## Picking one of the crystals of space group Pm by its volume per atom

Here we search among crystals. There are 11 crystals of space group Pm to choose from. We want a volume per atom of 12.1 Å³ (within 0.6 Å³). Each calculation uses VASP with PBEsol and covers one candidate. We already know the mean atomic mass for every candidate. Here it is:

```
candidate    mean atomic mass (u)
Ni3PdSn4                    94.67
ZrTaSi2                     82.09
In3CuAg2Sn2                107.65
RbNa3Li4O4                  20.52
ZnHg3TeSe2S                123.09
Si3Ge3Sb8                   91.16
CoNi2PdGe4                  71.66
TiRuWN3                     62.47
MgGa2SnN4                   42.31
ZrV3Si2Ge2                  55.69
In4AsPN2                    74.15
```

In earlier results for crystals of space group Pm, mean atomic mass and volume per atom mostly rise together. So we pick candidates by their mean atomic mass. Candidate one is Ni3PdSn4, with a result of 17.0 Å³. Too high, so the next pick has a lower mean atomic mass. That is In4AsPN2, at 74.15 u, and it comes out at 20.7 Å³. The result for In4AsPN2 moved away from the target. This goes against the rule of thumb. So the mean atomic mass is not all that counts. We carry on. Since the value exceeds the target, the next candidate should have a lower mean atomic mass. This is MgGa2SnN4, at 42.31 u, which yields 12.6 Å³. That is our crystal. In total we made three runs.